## Screening of sheets that contain selenium for a prescribed electron affinity

Among 8 sheets that contain selenium, a crystal with an electron affinity of 5.225 eV (tolerance 0.040 eV) is sought. Each candidate is calculated separately with HSEsol in VASP 6.6.1. Structures used in these calculations had been relaxed with PBE+D3(BJ).

Values of band gap for all candidates are available from earlier calculations and are given in the table.

| candidate | form | band gap (eV) |
|---|---|---|
| In2SeS | 2 layers | 2.004 |
| Sb2Se3 | 2 layers | 1.187 |
| BiSbTeSe2 | 2 layers | 0.833 |
| ZrSe2 | 4 layers | 0.791 |
| InSe | turned 180°, Se over Se | 1.906 |
| SnSe2 | 5 layers | 1.096 |
| HfSe2 | turned 180°, Se over a hollow | 1.156 |
| HfSeS | 2 layers | 1.305 |

For sheets that contain selenium, earlier results indicate that band gap and electron affinity mostly move in opposite directions: a larger band gap goes with a smaller electron affinity. This relation is used to select candidates.

For BiSbTeSe2, the first crystal calculated, the electron affinity comes out as 4.823 eV. Since the value falls short of the target, the search moves to a smaller band gap. ZrSe2, at 0.791 eV, gives 5.208 eV. This crystal is the one sought, and the search ends.